The aim is to identify, among 11 crystals of space group Fm-3m, a crystal whose minimum direct gap is 1.069 eV within 0.200 eV. Calculations with LDA in ABINIT 10.8.3 are performed on one candidate at a time. Structural relaxation preceded these calculations and was performed with r2SCAN.

The following table lists the candidates together with their mean atomic mass, which is already known.

| candidate | mean atomic mass (u) |
|---|---|
| Rb2KAsF6 | 40 |
| Rb2KAlF6 | 35 |
| K2TaNbO6 | 45 |
| InF3 | 43 |
| Rb2NbVO6 | 41 |
| K2PtBr6 | 84 |
| NaPF6 | 21 |
| K3Sb | 60 |
| SbF3 | 45 |
| Sr2ZrHfO6 | 54 |
| Tl3SbBr6 | 121 |

The choice of candidates rests on earlier findings for crystals of space group Fm-3m, according to which their mean atomic masses and minimum direct gaps mostly vary in opposite directions. Starting with Tl3SbBr6, the calculated minimum direct gap amounts to 0.797 eV. As the result is too low, K2PtBr6 is chosen next, its mean atomic mass of 84 u being lower. It produces 0.942 eV. With this value the search is complete, as this crystal meets the requirement.